# Finding the share of Cd replaced by Hg that gives CdS (rock salt) the wanted density of states near the Fermi level

This page tracks a search: what share of Cd replaced by Hg brings the density of states near the Fermi level of CdS (rock salt) to 0.243 states/eV per atom, to within 0.010 states/eV per atom? The calculations use PBEsol in VASP 6.6.1. We can run the calculations only at 25, 50, 75 and 100 %.

We begin with 25 %, which gives 0.165 states/eV per atom.

Our first run sits at an extreme setting, and its value comes out too low. Only settings on one side remain, so we try 50 % next, which gives 0.243 states/eV per atom.

That is close enough to the target of 0.243 states/eV per atom, and the search ends.